The task is to find the share of Br replaced by I at which Cs2AgBiBr6 (Fm-3m) has a band gap of 1.245 eV, within 0.020 eV. Calculations with PBEsol in SIESTA provide the answer. You start from structures that were already relaxed with r2SCAN. You can run the calculation only at 0, 33.3, 66.7, 83.3 and 100 %.

The search begins at 66.7 %, which gives 0.876 eV. That is too low, and one run does not show which way to go, so the second run uses 0 %. It gives 1.236 eV. The run at 0 % gives 1.236 eV, close enough to 1.245 eV. You stop here after two runs.